The aim is to find, among 12 point defects in crystals that contain tin, one with a change in volume per atom of -2.653 % to within 0.100 %. I compute the change in volume per atom for one candidate at a time using PBE+D3(BJ) in VASP 6.6.1.

The table gives the distance to the site's neighbours of every candidate, as obtained in earlier calculations.

| candidate | crystal structure | defect | mean distance to neighbours (Å) |
|---|---|---|---|
| GeSn3Se8 | P-3m1 | Ga-doped, cell of 36 atoms | 2.6187 |
| Hf2SnS6 | P-3m1 | Br-doped, cell of 36 atoms | 2.7689 |
| TiSn2SeS5 | P3m1 | P-doped, cell of 36 atoms | 2.5895 |
| Ti2Sn3Se5S5 | P3m1 | 11.1% Sb | 2.7100 |
| Sn5Se9S | P3m1 | Cl-doped, cell of 45 atoms | 2.8143 |
| Ge4Sn | Imm2 | 12.5% As | 2.5017 |
| Sn2SeS3 | P3m1 | 25% P | 2.6996 |
| SnSeS | P3m1 | Sb-doped, cell of 36 atoms | 2.7530 |
| Ti2Sn2SeS7 | P3m1 | Al-doped, cell of 36 atoms | 2.4197 |
| ZrSnSe3S | Cm | Nb-doped, cell of 36 atoms | 2.5726 |
| HfSn2SeS5 | P3m1 | Br-doped, cell of 36 atoms | 2.8601 |
| TiSnTe4 | P3m1 | Nb-doped, cell of 24 atoms | 2.8220 |

For point defects in crystals that contain tin, earlier results indicate that the change in volume per atom is mostly larger where the distance to the site's neighbours is larger. This guides my choice. A first calculation for Ti2Sn3Se5S5 with 11.1% Sb yields -0.042 %. The result exceeds the target. I therefore choose Al-doped Ti2Sn2SeS7, whose distance to the site's neighbours is smaller at 2.4197 Å, and obtain -2.655 %. This crystal matches the target of -2.653 % within the tolerance, so it is the one I was looking for. The search took two runs.